**Screening crystals that contain rhenium for a chosen formation energy**

We search 10 crystals that contain rhenium for one with a formation energy of -0.8904 eV/atom, within 0.0300 eV/atom. Each candidate is calculated separately with rev-vdW-DF2 in Quantum ESPRESSO.

Known values of the mean atomic mass for the candidates:

```
candidate	structure	mean atomic mass (u)
Re4Te5SeS2	P3m1	127
ReMoS4	P-6m2	68
ReSnTe2Se2	Pm	120
TaReSe4	P2/m	114
ReMo3Te2SeS5	Pm	81
ReSeS	P6_3mc	99
PtReS4	C2/m	85
ReTe2	Pa-3	147
Re3WTe7S	Pm	139
ReMo3S8	Imm2	61
```

Among crystals that contain rhenium, mean atomic mass and formation energy mostly rise together: a higher mean atomic mass tends to mean a higher formation energy. This guides our choice.

First candidate: ReMoS4, with -0.7136 eV/atom. Since the result is too high, the next candidate has a lower mean atomic mass: ReMo3S8, at 61 u, giving -0.8885 eV/atom. The result meets the target of -0.8904 eV/atom, so this is our crystal.